The question is which of 14 crystals of space group P4/mmm has a c-axis phonon-limited resistivity at 300 K of 12.02 μΩ cm, within 2.00 μΩ cm. I calculated the c-axis phonon-limited resistivity at 300 K one candidate at a time with r2SCAN in the unnamed code.

Here is the Fermi velocity for each candidate, taken from earlier calculations:

| candidate | mean Fermi velocity (×10⁵ m/s) |
|---|---|
| NbPtRh2 | 3.83 |
| Ta3Mo | 5.56 |
| InNiCu2 | 6.29 |
| NbCo2Rh | 3.48 |
| Zr2TiAl | 3.31 |
| TaAl2Rh | 5.32 |
| MgTaPt2 | 6.68 |
| HfRu2Ge | 2.68 |
| Ta2RuW | 4.26 |
| MgNbPt2 | 6.23 |
| Al2CoRu | 4.65 |
| TaAl2Cu | 6.85 |
| InCuPd2 | 6.70 |
| AlGaNi2 | 7.09 |

For crystals of space group P4/mmm, earlier results show that those with a higher Fermi velocity mostly have a lower c-axis phonon-limited resistivity at 300 K, so I used that to guide the choice.

I began with TaAl2Rh. Its c-axis phonon-limited resistivity at 300 K comes out at 26.71 μΩ cm. With the value too high, the next candidate is MgNbPt2, with a higher Fermi velocity (6.23 ×10⁵ m/s). It yields 8.10 μΩ cm. The value is too low, so Ta3Mo is tried next for its lower Fermi velocity of 5.56 ×10⁵ m/s. It gives 12.38 μΩ cm. This is the one, and the search ends here.